# Finding the biaxial strain in the (001) plane at which PbSe (rock salt) reaches a target band gap

For PbSe (rock salt), a band gap of 0.22 eV is wanted, within 0.01 eV. The biaxial strain in the (001) plane that gives it is found from PBEsol calculations in VASP. Calculations can be carried out at 0, +0.75, +1.5 and +2.25 %, and at no other settings.

The starting point is 0 %. There, 0.17 eV is found. Too low a value was returned by the first run. That run had been made at an extreme setting. For this reason the remaining candidates all lie on one side, and +1.5 % is taken next. The result is 0.26 eV. The target is placed at about +0.83 % by a straight line through the last two runs. The run at +0.75 %, the nearest setting, gives 0.22 eV. This is within the tolerance, and the search ends.

The following table shows all runs described so far. Earlier runs are placed first.

```
strain (%),band gap (eV)
0,0.17
1.5,0.26
0.75,0.22
```